We search 13 crystals of three elements for a minimum direct gap of 2.972 eV, within 0.100 eV, and calculate the minimum direct gap for one candidate at a time with SCAN in VASP. The calculations use crystal structures that we relax beforehand with PBEsol.

Each candidate comes with a known mean atomic mass, listed in the table below.

| candidate | mean atomic mass (u) |
|---|---|
| ScBiO3 (cubic perovskite) | 60 |
| Ge2SnN4 (Cc) | 46 |
| Mg2Zn3O5 (I-4m2) | 32 |
| ScGaO3 (C2/m) | 33 |
| AlGa3Sb4 (Cm) | 90 |
| Al4InSb5 (Cm) | 83 |
| Cd5SeS4 (I-4m2) | 77 |
| ScInN2 (Pmm2) | 47 |
| ScAlN2 (C2/m) | 25 |
| NaLiS2 (P6_3/mmc) | 24 |
| Pb4Se3S (P4/mmm) | 137 |
| MgSnO3 (R-3) | 38 |
| Bi2SO2 (I4/mmm) | 96 |

To choose the next candidate, I rely on earlier results for crystals of three elements: those with a higher mean atomic mass mostly have a smaller minimum direct gap.

Our first calculation treats Pb4Se3S and gives a minimum direct gap of 0.416 eV.

Because the result is too low, we move to a lower mean atomic mass and choose ScBiO3 (60 u). Its result is 1.241 eV.

To raise the result, we look for a crystal with a lower mean atomic mass. ScAlN2, at 25 u, gives 2.940 eV.

This matches 2.972 eV within the tolerance, so the search ends here after three runs.